Our aim is a crystal with a maximum zone-centre phonon frequency without LO shift of 299.4 cm⁻¹, within 4.0 cm⁻¹, among 8 crystals that contain platinum. We calculate candidates one after the other with EAM in LAMMPS 22 Jul 2025. The following table collects the volume per atom of the candidates from earlier calculations.

| candidate | structure | volume per atom (Å³) |
|---|---|---|
| Fe3Ni2Pt | P3m1 | 11.5 |
| Fe6Co5Pt | Pmmm | 11.4 |
| PdPt2 | CdI2 type | 14.9 |
| Fe2Ni5Pt | Pmmm | 11.3 |
| CoPd6Pt | R-3m | 14.7 |
| AlCu2Pt | R-3m | 12.9 |
| NiCu2Pt | R3m | 12.2 |
| NiPdPt2 | Pmmm | 13.8 |

Among crystals that contain platinum, a larger volume per atom mostly goes with a lower maximum zone-centre phonon frequency without LO shift, according to earlier results. The search uses this to pick candidates.

The search begins with PdPt2. Its maximum zone-centre phonon frequency without LO shift is 176.8 cm⁻¹.

The last value lies below the target, so the next candidate needs a smaller volume per atom. We choose Fe3Ni2Pt (11.5 Å³), which gives 299.0 cm⁻¹.

This is the crystal in question, and the search ends after two runs.